### Share of Cl replaced by Br needed for a given formation energy in Cs2SnCl6 (Fm-3m)

The question here is at which share of Cl replaced by Br the formation energy of Cs2SnCl6 (Fm-3m) reaches -1.411 eV/atom, within 0.009 eV/atom. It is answered with PBEsol calculations in VASP. Calculations for this entry are available only at 0, 33.3, 66.7, 83.3 and 100 %.

The first run, at 66.7 %, gives -1.471 eV/atom.

The value is too low so far, and with a single data point the direction is not yet known. The second run, at 33.3 %, comes out at -1.531 eV/atom.

The value moved in the wrong direction, so the search turns around to 100 %, which yields -1.415 eV/atom.

This meets the target of -1.411 eV/atom within the tolerance, and the search is complete.